Which of 16 crystals that contain indium has a band gap of 1.084 eV, within 0.050 eV? We calculate band gap for one candidate at a time, at the LAK level with VASP. Prior to these calculations, the geometries were relaxed using r2SCAN. For every candidate, mean atomic mass is known in advance:

```json
[
  {"candidate": "In2AsP (F-43m)", "mean atomic mass (u)": 84},
  {"candidate": "Ba3In2S3O3 (Imm2)", "mean atomic mass (u)": 71},
  {"candidate": "Hf3InN4 (Pm-3m)", "mean atomic mass (u)": 88},
  {"candidate": "Y3ScIn2N6 (Pmmm)", "mean atomic mass (u)": 52},
  {"candidate": "In2CuAg (Pmm2)", "mean atomic mass (u)": 100},
  {"candidate": "Al2GaInB2Sb6 (C2)", "mean atomic mass (u)": 83},
  {"candidate": "YAl2InAs4 (P4/mmm)", "mean atomic mass (u)": 70},
  {"candidate": "InB5Sb4As2 (P3m1)", "mean atomic mass (u)": 67},
  {"candidate": "In5SbAs3P (Cm)", "mean atomic mass (u)": 95},
  {"candidate": "In2TeO (R-3m)", "mean atomic mass (u)": 93},
  {"candidate": "GaInAs2 (Pmn2_1)", "mean atomic mass (u)": 84},
  {"candidate": "In5SbAs3P (R3m)", "mean atomic mass (u)": 95},
  {"candidate": "Al5InSb6 (P3m1)", "mean atomic mass (u)": 82},
  {"candidate": "In2TeS (R-3m)", "mean atomic mass (u)": 97},
  {"candidate": "Al2InAs2P (P3m1)", "mean atomic mass (u)": 58},
  {"candidate": "AlGaIn4N6 (Cm)", "mean atomic mass (u)": 53}
]
```

Among crystals that contain indium, a higher mean atomic mass has mostly gone with a smaller band gap in earlier results. The choice of candidates follows this trend.

1. We begin with Hf3InN4, obtaining 0.000 eV.
2. Since the value is too low, Al2InAs2P is tried next, having a lower mean atomic mass of 58 u. It yields 2.167 eV.
3. Next comes Ba3In2S3O3, whose mean atomic mass of 71 u is closest to the linear estimate of 73 u. Its result is 1.214 eV.
4. Next is Al5InSb6, whose mean atomic mass of 82 u is higher. Its result is 1.101 eV.

The result matches the target of 1.084 eV, so this crystal is the one sought.